# Target maximum zone-centre phonon frequency without LO shift among crystals of four elements

The aim is to find, among 9 crystals of four elements, one with a maximum zone-centre phonon frequency without LO shift of 689.15 cm⁻¹ (tolerance 10.00 cm⁻¹). Candidates are calculated one by one using MACE-MPA-0+D3(BJ) in MACE. Earlier calculations give the following values of mean nearest-neighbour distance for the candidates:

```
candidate,mean nearest-neighbour distance (Å)
Ba2Ti3PbO9 (P-3m1),2.16
Ba2TaGaN4 (P4mm),2.15
SiSn2PbO8 (C2),1.91
Ti2SnPb3O9 (P4/mmm),2.14
HfTi2Pb3O9 (P4/mmm),2.14
MgZnCdO3 (Cm),2.01
Y2Al2InN5 (R3m),2.23
NbReWS6 (Cm),2.41
ScAl2InS6 (Cm),2.36
```

The choice was guided by earlier results for crystals of four elements: where the mean nearest-neighbour distance is larger, the maximum zone-centre phonon frequency without LO shift is mostly lower.

The search begins with Ti2SnPb3O9, whose maximum zone-centre phonon frequency without LO shift comes out at 764.65 cm⁻¹.

To bring the value down, a candidate with a larger mean nearest-neighbour distance is needed. Y2Al2InN5, whose mean nearest-neighbour distance is 2.23 Å, gives 645.77 cm⁻¹.

Taking the last two results as points on a straight line places the target at a mean nearest-neighbour distance near 2.20 Å. With 2.16 Å, Ba2Ti3PbO9 is the nearest remaining candidate. It gives 739.86 cm⁻¹.

The search ended without a match. On the results gathered and the rule that guided the search, the wanted crystal should have a mean nearest-neighbour distance between 2.16 Å and 2.23 Å, but none of the untried candidates falls in that range. The closest result was that of Y2Al2InN5, at 645.77 cm⁻¹.